### Crystals that contain gallium screened for elastic constant C13

The task is to identify which of 10 crystals that contain gallium has an elastic constant C13 within 2 GPa of 43 GPa, calculating the elastic constant C13 with SevenNet-0 in SevenNet 0.13.0 for one candidate at a time.

The candidates and their mean nearest-neighbour distances, as obtained in earlier calculations, are as follows.

```
candidate   structure  mean nearest-neighbour distance (Å)
AlGa2N3          P3m1                               1.9340
Ga7As2P5          R3m                               2.3872
V3Ga3N8           P-6                               1.8146
Zr2GaC       P6_3/mmc                               2.4829
GaBP2           P-4m2                               2.1000
Ga2Ni2N        P4/mmm                               2.0740
AlGaSbAs          R3m                               2.5294
Ga2SbP          P-4m2                               2.4753
AlGaIn2Se6      P-6m2                               2.6013
GaIn6N7           R3m                               2.1384
```

Within crystals that contain gallium, earlier results link a larger mean nearest-neighbour distance to a lower elastic constant C13 in most cases. Candidates are chosen with this in mind. We start with V3Ga3N8: 88 GPa. That is too high, so a crystal with a larger mean nearest-neighbour distance comes next: Ga7As2P5, with a mean nearest-neighbour distance of 2.3872 Å. It gives 47 GPa. Joining the last two results by a straight line gives a mean nearest-neighbour distance of roughly 2.4431 Å. Among those left, Ga2SbP is nearest at 2.4753 Å. It yields 43 GPa. The search therefore ends: this is the crystal sought.